Target: a change in volume per atom of −3.612 % for TaPtSe4 (C2/m), give or take 0.200 %. The setting to find is the pressure. Calculations are done with LDA in SIESTA. The available settings are 1, 2, 3 and 4 GPa. There are no runs at any other setting.

At 3 GPa, the result is −5.003 %. Too low, and one run alone gives no direction. At 1 GPa the result is −2.019 %. A straight line through the last two runs reaches the target at about 2.1 GPa. The nearest available setting is 2 GPa, which gives −3.622 %. That meets the target of −3.612 % within the tolerance, which ends the search.